The target is a band gap of 0.73 eV for WMoSe2S2 (Pm), with a tolerance of 0.01 eV. Runs with rev-vdW-DF2 in CP2K are made at different values of the biaxial strain in the (001) plane until it is met. The atomic positions and cell shapes had been optimised with PBE+D3(BJ) in advance. No settings other than -1, 0, +1 and +2 % can be run.

At +1 %, the first calculation gives 0.68 eV.

This value is too low. One run does not show which way to move, so a second run is made at -1 %. It gives 0.73 eV. With this value the target is reached within the tolerance. The search is complete.